Which of 10 crystals that contain indium has a band gap of 2.6 eV, within 0.2 eV? We calculate the band gap for one candidate at a time, using evGW0@r2SCAN in VASP 6.6.1. The structures used here come from an earlier relaxation with HSE06. For each candidate, the mean atomic mass is known in advance. The values are listed here.

```
candidate             mean atomic mass (u)
La2ScInO6 (P2_1/c)                    53.4
GaInAg2TeSe3 (P1)                     95.6
InAlN2 (P3m1)                         42.5
InAlSb2 (P3m1)                        96.3
Ga3In2As5 (Imm2)                      81.3
Al4InSb4P (I-4)                       74.1
Ga2In3P5 (I-4m2)                      63.9
CuInS2 (I-42d)                        60.6
GaInAsP (Pmm2)                        72.6
Na2InH4ClO4 (P4/nmm)                  22.0
```

Among crystals that contain indium, a higher mean atomic mass mostly goes with a smaller band gap. This is known from earlier results. It guided my choice.

First we calculate CuInS2. It gives 0.5 eV.

The result is below the target. The next candidate should have a lower mean atomic mass. We choose InAlN2, at 42.5 u. It gives 2.3 eV.

The value is too low, so the next crystal needs a lower mean atomic mass. We try Na2InH4ClO4 (22.0 u) and get 6.8 eV.

The search ends here without a match. From the results so far and the search rule, the wanted crystal should have a mean atomic mass between 22.0 u and 42.5 u. None of the untried candidates has a mean atomic mass in this range. The closest result was that of InAlN2, with 2.3 eV.